Among 13 lead-doped crystals that contain tin, one is sought whose change in volume per atom equals 0.47 % to within 0.05 %. Candidates are calculated one by one with PBEsol in the unnamed code.

The table lists the distance to the site's neighbours of each candidate, taken from earlier calculations.

| candidate | crystal structure | defect | mean distance to neighbours (Å) |
|---|---|---|---|
| Na3Sn | I4/mmm | Pb-doped, cell of 32 atoms | 3.41 |
| GeSn4Te5 | I4 | Pb-doped, cell of 40 atoms | 3.16 |
| Si4GeSnC4 | I-4 | Pb-doped, cell of 40 atoms | 2.44 |
| Zn2Sn2Sb3As | C2 | Pb-doped, cell of 32 atoms | 2.86 |
| Ca2SnO4 | Pbam | Pb-doped, cell of 28 atoms | 2.20 |
| ZnSnAs2 | I-42d | Pb-doped, cell of 32 atoms | 2.70 |
| ZnSnP2 | I-42d | Pb-doped, cell of 40 atoms | 2.60 |
| CoSn2 | I4/mcm | Pb-doped, cell of 24 atoms | 3.15 |
| Zn2GeSnAs4 | I-4 | Pb-doped, cell of 40 atoms | 2.69 |
| InNi3Sn2 | P6/mmm | Pb-doped, cell of 36 atoms | 2.65 |
| Si2GeSn | P-6m2 | Pb-doped, cell of 32 atoms | 2.63 |
| Th2Sn3Bi3 | R-3m | Pb-doped, cell of 32 atoms | 3.41 |
| Sr2RuSnO6 | I4/m | Pb-doped, cell of 40 atoms | 2.21 |

In earlier results for lead-doped crystals that contain tin, the distance to the site's neighbours and the change in volume per atom mostly move in opposite directions: a larger distance to the site's neighbours comes with a smaller change in volume per atom. The search uses this. The search starts with Pb-doped Si2GeSn, which gives 0.55 %. To bring the value down, a candidate with a larger distance to the site's neighbours is taken: Pb-doped Zn2GeSnAs4, at 2.69 Å. The result is 0.77 %. The value for Pb-doped Zn2GeSnAs4 went against the rule of thumb, away from the target. This shows that the distance to the site's neighbours does not account for everything. The search carries on. A value above the target calls for a larger distance to the site's neighbours. The choice is Pb-doped Zn2Sn2Sb3As, whose distance to the site's neighbours is 2.86 Å, and its result is 0.58 %. Since the value is too high, the search moves to a larger distance to the site's neighbours. Pb-doped CoSn2, with 3.15 Å, gives 0.86 %. Contrary to the expected tendency, Pb-doped CoSn2 lies further from the target than before. The distance to the site's neighbours alone does not decide the outcome, and the search goes on. To bring the value down, a candidate with a larger distance to the site's neighbours is taken: Pb-doped Na3Sn, at 3.41 Å. The result is 0.49 %. The target was 0.47 %. This crystal meets it within the tolerance, so the search stops here.